Which of 8 crystals that contain indium has a mean nearest-neighbour distance of 2.179 Å, within 0.020 Å? To answer this, we calculate the mean nearest-neighbour distance with MACE-MPA-0+D3(BJ) in MACE, one candidate at a time. Each candidate's mean atomic mass is known in advance. The values are as follows.

```
candidate,mean atomic mass (u)
GaIn2Sb2As (Cm),103.0
Lu2GaInO6 (R3),63.0
Zn2AlGa2InO8 (C2/m),38.6
AlInAs2 (P-4m2),72.9
Ga3InS4 (Cm),56.5
AlIn5N6 (P31m),57.1
AlInO3 (R3),38.0
LaInTe3 (P3m1),127.3
```

Since earlier results for crystals that contain indium show that a higher mean atomic mass mostly goes with a larger mean nearest-neighbour distance, we can use the mean atomic mass to guide the choice.

Our first choice is LaInTe3, and its mean nearest-neighbour distance turns out to be 2.937 Å. This is above the target. A lower mean atomic mass should help. Lu2GaInO6 has a mean atomic mass of 63.0 u, and its result is 2.072 Å. A linear estimate from the two most recent results suggests a mean atomic mass of roughly 71.0 u. The closest candidate left is AlInAs2, at 72.9 u, which yields 2.512 Å. After three runs, it is worth taking stock. The rule behind the search, together with the values computed so far, places the wanted mean atomic mass between 63.0 u and 72.9 u. None of the candidates left to try has a value in that interval, so the search stops at this point. Of the crystals computed, Lu2GaInO6 came closest, at 2.072 Å.